## Matching a required elastic constant C44 across crystals of space group P4/mmm that contain oxygen

Which of the 13 crystals of space group P4/mmm that contain oxygen has an elastic constant C44 of 63 GPa, within 3 GPa? To answer this, candidates were calculated one after another with SevenNet-0 in SevenNet 0.13.0. The table below gives the volume per atom of every candidate as known from previous calculations.

| candidate | volume per atom (Å³) |
|---|---|
| Ca2VCoO6 | 10.995 |
| Sr2GaAuO4 | 15.088 |
| Sr2HfPbO6 | 14.941 |
| LaTiSeO2 | 16.557 |
| NaLaZr2O6 | 14.400 |
| Ba2Zr3PbO9 | 15.237 |
| BaLaNi2O6 | 12.182 |
| K2TiWO6 | 12.647 |
| TiCrPb2O6 | 12.287 |
| Cs6IBrO2 | 40.665 |
| NaLaTi2O6 | 11.969 |
| Cs2YTa2O8 | 17.887 |
| NaLaHf2O6 | 13.859 |

Among crystals of space group P4/mmm that contain oxygen, earlier results show that a larger volume per atom generally goes with a lower elastic constant C44. This trend guided the choice of candidates. We began with NaLaZr2O6, for which the elastic constant C44 was calculated to be 52 GPa. With the result below the target, the search moved to Ca2VCoO6, whose volume per atom is smaller at 10.995 Å³, and obtained 61 GPa. As the value lies within the tolerance, this is the crystal sought, found after two runs.